## Cd2HgTe2S (Imm2): finding the strain along [001] under uniaxial stress that gives the wanted band gap

We want the band gap of Cd2HgTe2S (Imm2) to be 0.608 eV, give or take 0.005 eV. The setting we change is the strain along [001] under uniaxial stress. Each run is an HSE06 calculation in PySCF. The geometry of each crystal was relaxed earlier, using r2SCAN. Keep the available settings in mind. They are -1.6, -0.8, 0, +0.8 and +1.6 %, and nothing in between.

At 0 %, the first run gives 0.659 eV. Too high. We do not yet know which way the setting should move. A second run at +0.8 % gives 0.636 eV. Using a straight line through the last two runs, we expect the target near +1.77 %. The closest setting is +1.6 %, and it gives 0.611 eV. That is within the tolerance, so the search stops here.